### Finding the pressure at which ZnCuSn2O6 (R3) reaches a target mean nearest-neighbour distance

The task is to bring the mean nearest-neighbour distance of ZnCuSn2O6 (R3) to 2.069 Å, within 0.003 Å, by changing the pressure. Each run is a MACE-MPA-0 calculation in MACE. Only a fixed set of settings can be used. These are 0, 4, 8 and 16 GPa.

At 8 GPa, the first run gives 2.038 Å. So far the result is too low. Because pressure usually brings the atoms closer together, the next setting is 0 GPa. It gives 2.068 Å. The value matches 2.069 Å within the tolerance, and no further run is needed.